## Tuning the band gap of SiO2 (rutile) through the biaxial strain in the plane normal to [001]

At which biaxial strain in the plane normal to [001] does the band gap of SiO2 (rutile) come to 5.32 eV, within 0.03 eV? Calculations with PBE in the unnamed code answer this. The data set covers -3, -2.4, -1.8, -1.2, -0.6 and 0 % and no intermediate settings.

Starting at 0 % gives a value of 5.04 eV.

Starting from an end of the range produced a value that was too low, so all remaining candidates lie on one side. Next in line is -1.2 %, with a result of 5.23 eV.

The last two runs, joined by a straight line, point to about -1.77 %. The nearest setting available is -1.8 %, and it gives 5.33 eV.

This is within the tolerance, so the search ends here.